## Target Fermi velocity of Nb2CN (R-3m): search over biaxial strain in the (10-10) plane

At which biaxial strain in the (10-10) plane does the Fermi velocity of Nb2CN (R-3m) reach 7.160 ×10⁵ m/s, within 0.010 ×10⁵ m/s? Calculations with PBE in CP2K answer this. The structures used here were relaxed with PBEsol in advance. Runs are possible only at the following settings: -1.5, -0.75, 0, +0.75 and +1.5 %.

At +0.75 % the result is 7.237 ×10⁵ m/s.

Too high, with no direction known from one run. A second run at +1.5 % yields 7.161 ×10⁵ m/s.

That is close enough to the target, so the search stops here.